At which biaxial strain in the (010) plane does the mean nearest-neighbour distance of SnPb5Se6 (P2/m) reach 3.0622 Å, within 0.0020 Å? To answer this, calculations with PET-OMat-S in UPET 0.3.1 are run at several settings. In answering it, we can draw only on calculations at -0.8, 0, +0.8 and +1.6 %, the settings at which runs are possible.

The first run, at +1.6 %, gives 3.0948 Å.

The result up to this point is too high. It is known that stretching a crystal usually moves its atoms apart, so the setting has to be shifted accordingly, and with +0.8 % the calculation gives 3.0891 Å.

The previous step moved toward the target without reaching it. We therefore continue to 0 %, where the result is 3.0809 Å.

Moving further in the same direction, to -0.8 %, follows from the last step having come up short. The result there is 3.0618 Å.

With this result inside the tolerance, the search stops, having taken four runs in total.